A band gap of 0.9 eV, within 0.2 eV, is the target of this search among 8 crystals of three elements. For each candidate, the band gap is obtained from a separate G0W0@PBEsol calculation in VASP. These calculations were performed on structures that had already been relaxed at the r2SCAN level.

For all candidates, the mean atomic mass is available in advance, as listed below.

| candidate | structure | mean atomic mass (u) |
|---|---|---|
| CsCaBr3 | cubic perovskite | 82.54 |
| GaAlAs2 | P3m1 | 61.64 |
| KNO3 | R3m | 20.22 |
| YCuO2 | P6_3/mmc | 46.11 |
| MgZn3O4 | P3m1 | 35.56 |
| GaInP2 | P-4m2 | 61.62 |
| SnSiO4 | Pc | 35.13 |
| MgHgTe2 | R3m | 120.02 |

Among crystals of three elements, earlier results show that the band gap is mostly smaller where the mean atomic mass is higher. The candidates are chosen with this in mind. The first candidate is CsCaBr3, for which a band gap of 6.7 eV is obtained. The last result exceeds the target. A candidate with a higher mean atomic mass is therefore calculated: MgHgTe2 (120.02 u), which yields 0.8 eV. This is within the tolerance around the target of 0.9 eV, so this crystal is the one sought. The search is ended after two runs.